## Search among crystals of space group C2/m that contain oxygen for a crystal with a set density

It is to be found which of 13 crystals of space group C2/m that contain oxygen reaches a density of 6.1 g/cm³ to within 0.1 g/cm³. For this, PBE calculations in VASP are run on one candidate at a time.

Known values of the mean atomic mass are available for every candidate, as listed here.

```json
[
  {"candidate": "HfNbRu2O8", "mean atomic mass (u)": 50.13},
  {"candidate": "Zn2BeHg2O5", "mean atomic mass (u)": 62.09},
  {"candidate": "Ba3CdFe2O6", "mean atomic mass (u)": 61.01},
  {"candidate": "ZrSiSn2O8", "mean atomic mass (u)": 40.39},
  {"candidate": "Cd2Sb2O7", "mean atomic mass (u)": 52.76},
  {"candidate": "NaCrO2", "mean atomic mass (u)": 26.75},
  {"candidate": "Ti3GeO8", "mean atomic mass (u)": 28.69},
  {"candidate": "Zr2TiSiO8", "mean atomic mass (u)": 32.20},
  {"candidate": "V2Cu2O7", "mean atomic mass (u)": 31.00},
  {"candidate": "Ca2SnPbO6", "mean atomic mass (u)": 50.21},
  {"candidate": "Ba2RuSnO6", "mean atomic mass (u)": 59.04},
  {"candidate": "Mg8ZnCdO10", "mean atomic mass (u)": 26.61},
  {"candidate": "Mg2Sn3O5", "mean atomic mass (u)": 48.47}
]
```

In choosing candidates, use is made of earlier results for crystals of space group C2/m that contain oxygen, in which a higher density was mostly found where the mean atomic mass was higher. A first calculation was made for ZrSiSn2O8, giving 5.9 g/cm³. Since the result was too low, Mg2Sn3O5 was chosen next for its higher mean atomic mass of 48.47 u. A value of 5.3 g/cm³ was obtained. With Mg2Sn3O5, the result moved in the wrong direction, contrary to the rule of thumb. The mean atomic mass alone is evidently not decisive, and the search was carried on. To bring the result up, a candidate with a higher mean atomic mass is needed. The next calculation is for Cd2Sb2O7, with a mean atomic mass of 52.76 u, and gives 5.3 g/cm³. To bring the result up, a candidate with a higher mean atomic mass is needed. The next calculation is for Ba3CdFe2O6, with a mean atomic mass of 61.01 u, and gives 6.2 g/cm³. This is the crystal that was looked for, and no further candidates are examined. In total, four runs were required.